## Ni (fcc): setting the density by varying the pressure

At which pressure does the density of Ni (fcc) come to 9.180 g/cm³, within 0.020 g/cm³? This was determined from PBE calculations in VASP. Runs can only be performed at the following settings: 0, 3, 6 and 12 GPa.

Starting at 0 GPa, the result is 8.970 g/cm³. The value so far is too low. Since pressure raises the density, the next run uses 6 GPa, which gives 9.226 g/cm³. The target is bracketed by 0 GPa and 6 GPa. At 3 GPa, which lies between them, 9.102 g/cm³ is obtained. No available setting reaches the target of 9.180 g/cm³ within tolerance. It is bracketed by the neighbouring settings 3 GPa and 6 GPa, of which 6 GPa is closer, with 9.226 g/cm³. From a straight line between the two results, the target would be met at about 4.9 GPa.